HSE06@PBE calculations in GPAW are run on 10 crystals that contain aluminium, one at a time, until one shows a band gap of 4.697 eV within 0.300 eV. Structure relaxation had been done beforehand with r2SCAN. Known values of mean atomic mass for all candidates:

| candidate | structure | mean atomic mass (u) |
|---|---|---|
| LaAl2BiO6 | Imm2 | 50 |
| RbAlF4 | P4/mbm | 31 |
| Al3InO6 | Pm | 29 |
| AlGa2N3 | Immm | 35 |
| CsKAl2F8 | P-4m2 | 31 |
| LaYAl2O6 | R32 | 38 |
| AlGa2N3 | P3m1 | 35 |
| YAl3F12 | Im-3m | 25 |
| Al2Ga4As5P | P1 | 62 |
| Al6Sb5P | Pm | 67 |

Earlier calculations on crystals that contain aluminium show mean atomic masses and band gaps mostly moving in opposite directions: a higher mean atomic mass tends to come with a smaller band gap. The search relies on this.

The first calculation, for CsKAl2F8, gives a band gap of 8.924 eV. The result lies above the target. A crystal with a higher mean atomic mass comes next, LaAl2BiO6 (50 u), and gives 4.809 eV. The result meets the target, so this crystal ends the search.